We look for a crystal among 16 crystals of three elements whose Debye temperature is 134.0 K, to within 20.0 K. Candidates are calculated one by one with PET-OMat-S in UPET.

Earlier calculations provide the mean nearest-neighbour distance for all candidates. They are collected here.

<table>
<tr><th>candidate</th><th>structure</th><th>mean nearest-neighbour distance (Å)</th></tr>
<tr><td>In2CuSn</td><td>P4/mmm</td><td>2.98</td></tr>
<tr><td>Ta2W4Mo</td><td>R-3m</td><td>2.74</td></tr>
<tr><td>SrCu2S2</td><td>I4/mmm</td><td>2.55</td></tr>
<tr><td>MnCo2Ge</td><td>Heusler</td><td>2.48</td></tr>
<tr><td>ThGa2Ru2</td><td>I4/mmm</td><td>2.63</td></tr>
<tr><td>In2Cu2Au</td><td>P3m1</td><td>2.63</td></tr>
<tr><td>CrWB8</td><td>C2/m</td><td>1.84</td></tr>
<tr><td>Mg3ZnSe4</td><td>R-3m</td><td>2.73</td></tr>
<tr><td>Ga2InSb3</td><td>I-4m2</td><td>2.73</td></tr>
<tr><td>Fe2CoPd</td><td>Pmmm</td><td>2.53</td></tr>
<tr><td>V2Si3Ge</td><td>C2</td><td>2.49</td></tr>
<tr><td>Ti2CuMo</td><td>Heusler</td><td>2.70</td></tr>
<tr><td>CdCu2O3</td><td>P3m1</td><td>2.00</td></tr>
<tr><td>Sc2GaN3</td><td>I4/mmm</td><td>2.17</td></tr>
<tr><td>Mn2Fe2Co</td><td>I4mm</td><td>2.43</td></tr>
<tr><td>V3CdN</td><td>Pm-3m</td><td>2.18</td></tr>
</table>

We rely on a trend seen in earlier results for crystals of three elements. Those with a larger mean nearest-neighbour distance mostly have a lower Debye temperature.

The first candidate is SrCu2S2, whose Debye temperature comes out at 293.2 K. The value is too high, which points to a larger mean nearest-neighbour distance. The next choice, Ta2W4Mo at 2.74 Å, yields 325.6 K. Contrary to the rule of thumb, Ta2W4Mo takes us further from the target. The mean nearest-neighbour distance clearly does not decide everything, and we carry on. Since the result exceeds the target, the next choice is In2CuSn, whose mean nearest-neighbour distance of 2.98 Å is larger. It yields 129.8 K. This crystal is the one the search was for. It took three runs to find it.